The search ran over 15 crystals that contain tin, looking for a volume per atom of 16.7 Å³ within 0.9 Å³. Candidates were calculated one after another with PBEsol in VASP. What we knew going in was the mean atomic mass of each candidate, shown below.

```
candidate                  mean atomic mass (u)
Sn4As3 (R-3m)                             99.94
GeSn2Pb3 (P3m1)                          155.27
MgSnO3 (cubic perovskite)                 38.20
HfSn5O6 (P-6)                             72.34
HfTiSn2O6 (Amm2)                          55.98
Cu3Ag3Sn2 (P-6m2)                         93.96
Rb2GeSnI6 (P4/mmm)                       112.37
Si3Ge2SnN8 (C2)                           32.88
CdSnBiSb (I2_12_12_1)                    140.47
SnTe2 (Fd-3m)                            124.64
HgSnPb3S5 (I4mm)                         110.12
GeSn5C4 (P3m1)                            71.42
NiCu4AgSn2 (Pm)                           82.27
Si4GeSn3 (P2)                             67.64
HfSiSnO6 (P1)                             46.81
```

For crystals that contain tin, earlier results suggested that when the mean atomic mass was higher, the volume per atom was mostly larger too. That steered the choice.

The search began with SnTe2, at 30.4 Å³.

Since the result was above the target, we moved to a lower mean atomic mass and took HfSn5O6 (72.34 u), which gave 15.9 Å³.

That matched 16.7 Å³, which made this the crystal we had been after.